Which of 10 crystals of two elements attains a mean nearest-neighbour distance of 2.564 Å, within a tolerance of 0.020 Å? Candidates are calculated in turn, at the AM05 level in VASP. For each candidate, the mean atomic mass is available beforehand, as shown below.

| candidate | mean atomic mass (u) |
|---|---|
| ZrC (rock salt) | 52 |
| MgIn (P4/mmm) | 70 |
| Cr3Si (Pm-3n) | 46 |
| ScTa (P4/mmm) | 113 |
| WO3 (P4/nmm) | 58 |
| TiNi (CsCl type) | 53 |
| TiPd (CsCl type) | 77 |
| WSi2 (I4/mmm) | 80 |
| Ga4In (P4/nbm) | 79 |
| NaPt2 (cubic Laves) | 138 |

Which candidate to try is decided with reference to crystals of two elements, for which earlier work shows that a higher mean atomic mass is mostly accompanied by a larger mean nearest-neighbour distance. First in line is ZrC, with a calculated mean nearest-neighbour distance of 2.333 Å. This is too low, so a crystal with a higher mean atomic mass is taken next: TiPd, whose mean atomic mass is 77 u. It gives 2.710 Å. A straight line through the last two results puts the target at a mean atomic mass of about 67 u. Of the remaining candidates, MgIn comes nearest (70 u), and it gives 3.145 Å. Against expectation, MgIn lies further from the target than before, which shows that the mean atomic mass alone does not decide the outcome. We proceed with the search. Being too high, the result points towards a lower mean atomic mass. The choice falls on TiNi (53 u), which gives 2.570 Å. This is the crystal that was sought, and the search ends after four runs.